## Setting the minimum direct gap of CuInS2 (I-42d) by biaxial strain in the (001) plane

Which biaxial strain in the (001) plane gives CuInS2 (I-42d) a minimum direct gap of 0.383 eV? A deviation of up to 0.006 eV is accepted. The minimum direct gap is calculated with r2SCAN+D3(BJ) in VASP 6.6.1. The structures were relaxed beforehand with HSE06. Only 0, +1, +2 and +3 % are open to calculation.

Start at 0 %. This gives 0.429 eV. The result is too high, and the first run sat at the edge of the range. So only one direction is left. Running +1 % gives 0.386 eV. This meets the target, 0.383 eV, within the tolerance. The search took two runs.